**Pressure as a handle on the lattice parameter c of NiPt2IrSi2 (R-3m)**

Here's the question: at which pressure does the lattice parameter c of NiPt2IrSi2 (R-3m) reach 26.66 Å, to within 0.02 Å? We answer it with LDA calculations in the unnamed code. The runs available to us cover 0, 2, 4 and 8 GPa, and nothing in between.

Our first run is at 2 GPa, and it returns 26.59 Å. Too low, then. With a single point there's no telling which direction helps, so we try 8 GPa and get 26.71 Å.

A straight line through the last two runs hits the target at about 5.5 GPa. The nearest available setting is 4 GPa, and there we get 26.63 Å. No available setting works. The target of 26.66 Å lies between the results for 4 GPa and 8 GPa, two neighbouring settings, yet both miss the tolerance. Of the two, 4 GPa is closest with 26.63 Å. Drawing a line between them, we would hit the target near 5.5 GPa.